We looked for the biaxial strain in the (100) plane that brings the mean nearest-neighbour distance of SiGe3 (C2/m) to 2.394 Å, with a tolerance of 0.002 Å, using Tersoff in LAMMPS. Only the settings -1.6, -0.8, 0, +0.8 and +1.6 % were possible for the runs.

At -1.6 %, the result is 2.377 Å.

Our current value is too low. From physics we expect that stretching a crystal usually moves its atoms apart. Following that, we chose 0 %, and it gave 2.395 Å.

This is close enough to 2.394 Å, and we are done after two runs.

An interpolation between the runs puts the exact value of 2.394 Å at about -0.089 %.